Task: among 13 crystals that contain cadmium, find one with a band gap of 2.8 eV, within 0.1 eV. The band gap is calculated one candidate at a time with PBE in GPAW 26.7.0 with local orbitals.

Each candidate comes with a known mean atomic mass, as follows:

```
candidate    structure  mean atomic mass (u)
ZnCd3Se4         P-43m                 89.81
MgCd2Te2Se        P3m1                 97.22
Cd5Hg5Se8S2         Cm                113.04
MnCdTe2           P312                105.64
Cd4SiSnO8        F-43m                 51.74
Zn2Cd2TeS3        P3m1                 72.42
CdZnS2            P3m1                 60.48
Be3Cd5Te8           Cm                100.62
Cd2P2O7           C2/m                 36.25
Cd3Te2Se         P-3m1                111.90
In2Cd3SiO8          Cm                 51.64
ZnCd3S4          P-43m                 66.36
HgCdTe2             P1                142.05
```

For crystals that contain cadmium, a higher mean atomic mass has mostly come with a smaller band gap in earlier results, and the choice uses this. First up: HgCdTe2. Result: 0.4 eV. The last result is below the target, so the search moves to a lower mean atomic mass. Cd4SiSnO8, with 51.74 u, gives 0.3 eV. Mean atomic mass pointed one way, but the result for Cd4SiSnO8 went the other. The rule of thumb has limits. To bring the value up, the next candidate has a lower mean atomic mass: Cd2P2O7 (36.25 u). It returns 2.8 eV. That matches 2.8 eV within the tolerance, so this is the crystal.